Here the candidates are 16 films with (001) faces that contain oxygen, and the target is an electron affinity of 2.73 eV within 0.20 eV. We compute it with LDA in Quantum ESPRESSO 7.5 for one crystal at a time. The crystal structures had been relaxed with PBEsol before these calculations. Previous calculations have already given the band gap of all candidates, summarised below.

```json
[
  {"candidate": "SnO2(001)", "crystal structure": "–", "film": "8 Å, Sn at the surface", "band gap (eV)": 0.5},
  {"candidate": "MgSiO3(001)", "crystal structure": "C2/c", "film": "4.9 Å", "band gap (eV)": 3.3},
  {"candidate": "ZrHfO4(001)", "crystal structure": "–", "film": "8 Å, O at the surface", "band gap (eV)": 3.3},
  {"candidate": "Hf2Sn3O10(001)", "crystal structure": "–", "film": "8 Å, Hf at the surface", "band gap (eV)": 1.6},
  {"candidate": "GaInO3(001)", "crystal structure": "C2/m", "film": "11.8 Å", "band gap (eV)": 0.6},
  {"candidate": "AlGaSi2O7(001)", "crystal structure": "–", "film": "9 Å, Ga at the surface", "band gap (eV)": 4.0},
  {"candidate": "Zr3Hf3Se4O8(001)", "crystal structure": "–", "film": "8 Å, Se at the surface", "band gap (eV)": 1.4},
  {"candidate": "Al2Si2O7(001)", "crystal structure": "–", "film": "9 Å, Al at the surface", "band gap (eV)": 4.7},
  {"candidate": "RbTcO4(001)", "crystal structure": "I4_1/a", "film": "13.1 Å", "band gap (eV)": 3.5},
  {"candidate": "AlInSi2O7(001)", "crystal structure": "–", "film": "9 Å, In at the surface", "band gap (eV)": 2.1},
  {"candidate": "ZrGeO4(001)", "crystal structure": "I4_1/a", "film": "10.5 Å", "band gap (eV)": 3.8},
  {"candidate": "Zr3Hf3S4O8(001)", "crystal structure": "–", "film": "8 Å, S at the surface", "band gap (eV)": 2.0},
  {"candidate": "MgGeO3(001)", "crystal structure": "C2/c", "film": "10.2 Å", "band gap (eV)": 2.4},
  {"candidate": "NbNO(001)", "crystal structure": "P2_1/c", "film": "10.2 Å", "band gap (eV)": 1.5},
  {"candidate": "ScAlSi2O7(001)", "crystal structure": "–", "film": "9 Å, Sc at the surface", "band gap (eV)": 2.5},
  {"candidate": "TiO2(001)", "crystal structure": "I4_1/amd", "film": "7.2 Å", "band gap (eV)": 1.5}
]
```

Among films with (001) faces that contain oxygen, a larger band gap has so far mostly gone with a smaller electron affinity. This guides the choice of the next candidate.

We start with AlGaSi2O7(001) and obtain 3.10 eV. The value exceeds the target. Next is Al2Si2O7(001), with a larger band gap, namely 4.7 eV. The calculation gives 2.53 eV. We have found the crystal we were looking for, after two runs.